Target: an elastic constant C12 of 56.5 GPa, within 1.0 GPa. The candidates are 10 crystals that contain cadmium. We run Stillinger-Weber calculations in LAMMPS, one crystal after another. We already have volumes per atom for all candidates from earlier calculations. They are listed below.

| candidate | structure | volume per atom (Å³) |
|---|---|---|
| Cd6SeS5 | P-4m2 | 25.295 |
| Zn2CdS3 | P3m1 | 21.354 |
| Cd6Hg2Te6SeS | R3m | 31.888 |
| Cd3HgSeS3 | P3m1 | 25.592 |
| CdHg3Se2S2 | P3m1 | 26.464 |
| Cd5TeSe4 | I-4m2 | 28.869 |
| ZnCd2HgSe4 | P-4m2 | 26.471 |
| CdZnS2 | P3m1 | 22.160 |
| Zn2CdHgTe4 | I-4 | 30.995 |
| Zn3Cd5SeS7 | P3m1 | 23.132 |

For crystals that contain cadmium, earlier results link volume per atom and elastic constant C12. As the volume per atom rises, the elastic constant C12 usually falls. The choice follows that link.

First up is CdZnS2, with an elastic constant C12 of 52.4 GPa. Since the value is too low, we look for a smaller volume per atom. Zn2CdS3 has 21.354 Å³. It gives 56.4 GPa. This crystal matches the target within the tolerance. The search is done.